My aim was to find a crystal among 12 crystals that contain carbon with a bulk modulus of 279.78 GPa, allowing a deviation of 7.00 GPa. Each candidate was calculated separately with PET-OMat-S in UPET 0.3.1.

I started from earlier calculations of the volume per atom, which I collected for all candidates in this table:

```
candidate	structure	volume per atom (Å³)
Hf5C2N3	I4/mmm	12.02
ZrHf2CN2	C2	12.13
Si11GeC2	R3m	17.58
HfC	rock salt	12.52
ZrHf2CN2	C2/m	12.14
CaP2C	R-3m	27.49
Si3GeC4	P3m1	10.90
TaVCN	P4/mmm	10.17
TaRuCN	P3m1	10.75
Si5GeSnC	Amm2	18.47
Hf2Si2Ge3C	Fmm2	18.89
Si3PbC4	P3m1	12.33
```

Since earlier results for crystals that contain carbon show that a larger volume per atom mostly means a lower bulk modulus, I used the volume per atom to decide where to look next.

The first candidate I calculated was ZrHf2CN2 (C2/m), and its bulk modulus came out as 237.94 GPa.

To bring the result up, I went to TaVCN, which has a smaller volume per atom (10.17 Å³). Its result was 282.79 GPa.

This crystal is the one I was looking for, so the search ended there.